Finding a given shear modulus within crystals of space group P31m

The aim is to find, among 9 crystals of space group P31m, one with a shear modulus of 41 GPa, within 4 GPa. Candidates are calculated one by one with PBE in the unnamed code.

Earlier calculations give the volume per atom of each candidate:

| candidate | volume per atom (Å³) |
|---|---|
| Al5GaP6 | 20.887 |
| AlGa2In3As3P3 | 25.000 |
| Al5GaAs6 | 23.527 |
| Zr3HfNb2C3N3 | 11.957 |
| Al3In3SbAs2P3 | 25.828 |
| Zn3Hg3Te2Se3S | 28.245 |
| Ga2InB3P3N3 | 12.682 |
| Al5GaSb6 | 30.104 |
| Al5GaN6 | 10.829 |

Earlier results for crystals of space group P31m show that a larger volume per atom mostly goes with a lower shear modulus. This guides the choice. The first candidate is Al5GaN6, with a shear modulus of 117 GPa. The value exceeds the target, which points to a larger volume per atom. Al5GaAs6, with 23.527 Å³, gives 39 GPa. This crystal is the one sought, and the search ends.